It was to be found at which biaxial strain in the (110) plane the maximum zone-centre phonon frequency without LO shift of Li2S (antifluorite) comes to 362.5 cm⁻¹, within 0.5 cm⁻¹. For this, calculations were run with PBE in Quantum ESPRESSO. The settings at which runs are possible are limited to 0, +1.2, +2.4 and +3.6 %.

The search was started at 0 %, where 372.5 cm⁻¹ was obtained. Since the first run already used an extreme setting and its value came out too high, the search could only continue in one direction. The next run was made at +1.2 %, which gave 369.3 cm⁻¹.

A straight line through the last two runs reaches the target at about +3.8 %. The nearest available setting, +3.6 %, was run next and gave 362.7 cm⁻¹. This lies within the tolerance, and the search was stopped after three runs.